**Tuning the mean nearest-neighbour distance of AlGa3SbAs3 (Cm): a search over share of As replaced by P**

To find the share of As replaced by P giving AlGa3SbAs3 (Cm) a mean nearest-neighbour distance of 2.430 Å (tolerance 0.004 Å), a series of PBE calculations was carried out in VASP. Runs can be carried out at 0, 33.3, 66.7, 83.3 and 100 %, and nowhere in between.

The search begins at 100 %, which gives 2.415 Å. With the first result too low at an end of the range, only one side of the settings was left to try. Setting 66.7 % came next and yielded 2.439 Å. A straight line through the last two runs reaches the target at about 79 %. The nearest available setting is 83.3 %, which gives 2.428 Å. This lies within the tolerance, so the search ends here.

Below is the full set of runs, listed in the order performed.

| share replaced (%) | mean nearest-neighbour distance (Å) |
|---|---|
| 100 | 2.415 |
| 66.7 | 2.439 |
| 83.3 | 2.428 |